## Finding the biaxial strain in the (001) plane that gives AlCu2BS4 (I-4) a target volume per atom

At which biaxial strain in the (001) plane does the volume per atom of AlCu2BS4 (I-4) come to 16.487 Å³, within 0.020 Å³? Calculations with HSE06 in the unnamed code answer this. No values are stored for settings other than -0.8, 0, +0.8 and +1.6 %.

At 0 %, the starting run gives 16.362 Å³. It is known that stretching a crystal usually gives it more volume. With the current value too low, the next setting is +0.8 %, and it gives 16.482 Å³. Since this lies within the tolerance of the target, no further runs are needed.